This section looks for one among 15 crystals of space group R3m with a maximum zone-centre phonon frequency without LO shift of 205.03 cm⁻¹, within 20.00 cm⁻¹. Candidates are calculated one at a time with MACE-MPA-0 in MACE. The following table collects known values. It lists the bulk modulus of each candidate, as found in earlier calculations.

| candidate | bulk modulus (GPa) |
|---|---|
| Ge9Sn | 68.6 |
| CaSiGe | 65.0 |
| Mg4CdTe5 | 34.1 |
| Sc3ZnGaCdO8 | 149.4 |
| Mg2Pb3SeS4 | 54.6 |
| AlIn4N5 | 124.7 |
| NbSiC2 | 157.5 |
| MgMnSeS | 71.6 |
| AlGaCO | 107.5 |
| ZrTaSiC | 130.0 |
| Si3Ge5C2 | 77.8 |
| MgCuO2 | 118.8 |
| YVNi2Sn2 | 91.8 |
| SrCaTeS | 40.5 |
| Si6Ge3SnC4 | 95.3 |

The choice is guided by earlier results. For crystals of space group R3m, those with a higher bulk modulus mostly show a higher maximum zone-centre phonon frequency without LO shift.

1. The first candidate is NbSiC2. Its maximum zone-centre phonon frequency without LO shift comes out as 607.42 cm⁻¹.
2. Since this is too high, Si3Ge5C2 is chosen next. Its bulk modulus, 77.8 GPa, is lower. It gives 554.48 cm⁻¹.
3. The result is too high. The next candidate is SrCaTeS, with a lower bulk modulus of 40.5 GPa. It gives 191.68 cm⁻¹.

This crystal fits. Three runs were made in all.